The search asks which of 12 crystals that contain indium has an effective hole mass of 0.163 mₑ, within 0.020 mₑ. The effective hole mass is calculated with LDA in VASP 6.6.1, one candidate at a time.

Earlier calculations give the band gap of each candidate, and these values are listed in the following table.

```
candidate     structure  band gap (eV)
ScInN2             Pmmn           1.68
GaIn5P6              Pm           0.62
In4Se3S            P3m1           0.30
AlIn4As2P3          R3m           0.42
Sc2AlIn3N6         C2/m           2.16
ScAlGa2In2N6         P1           1.95
Ga3InAs2P2         Amm2           0.53
Al3In3As5P         P3m1           0.51
InAlN2           Pmc2_1           1.49
Al3InSb2As2        Fmm2           0.47
Ga4InP5             R3m           1.09
AlGa6InAs8        I-42m           0.53
```

Earlier results for crystals that contain indium show that those with a larger band gap mostly have a larger effective hole mass, and this guided the choice of candidates.

A first calculation, for InAlN2, returns 0.534 mₑ. The result is too high. A crystal with a smaller band gap is chosen next, namely Ga4InP5, with 1.09 eV, and the calculation gives 0.251 mₑ. To bring the value down, the search turns to GaIn5P6, which has a smaller band gap of 0.62 eV. Its result is 0.126 mₑ. The search therefore closed without finding a suitable crystal. Both the rule that guided it and the values obtained so far suggest a band gap between 0.62 eV and 1.09 eV, yet none of the candidates still untried lies within those bounds. The value for GaIn5P6, 0.126 mₑ, was the closest one reached.